For LiGaTe2 (I-42d), which pressure gives an elastic constant C12 of 23.0 GPa, within 0.5 GPa? Each run is a PET-OMAD-S calculation in UPET 0.3.1. Runs can be made only at 0, 0.5, 1 and 2 GPa. Settings in between cannot be run.

First run: 0 GPa, giving 19.1 GPa.

The first run used a setting at one end of the range. Its result was too low. Only settings on one side remain. The next run uses 0.5 GPa and gives 22.7 GPa. The tolerance is met. The search stops here.